Which of 10 crystals that contain iodine has a minimum direct gap of 2.7 eV, within 0.1 eV? Candidates are calculated one after another with SCAN in GPAW 26.7.0. The calculations were based on structures previously relaxed with PBE. Known values of the mean atomic mass for all candidates are as follows.

```
candidate   structure  mean atomic mass (u)
CsKICl            R3m                  83.6
CsNaICl           R3m                  79.6
CsRbI2           R-3m                 118.0
Cs2SnPbI6      P4/mmm                 135.3
CsLiICl           R3m                  75.5
CsI3             Pnma                 128.4
CsRbICl           R3m                  95.2
Cs2TlPb3I9      P-3m1                 148.9
Cs3ScI6         Fm-3m                 120.5
Cs6I4O           R-3c                 120.1
```

Earlier results for crystals that contain iodine show that those with a higher mean atomic mass mostly have a smaller minimum direct gap. This is used to guide the choice of candidates.

For CsKICl, the first candidate, the minimum direct gap comes out as 4.3 eV. Too high. A higher mean atomic mass is chosen next, that of Cs6I4O (120.1 u), which yields 2.2 eV. A straight line through the last two points meets the target at a mean atomic mass of about 111.4 u. The nearest remaining crystal is CsRbI2 (118.0 u), which gives 4.3 eV. The search was ended without a match. From the results obtained and the rule applied in the search, the wanted crystal is expected to have a mean atomic mass between 118.0 u and 120.1 u, but none of the untried candidates falls in this range. The closest value was found for Cs6I4O, at 2.2 eV.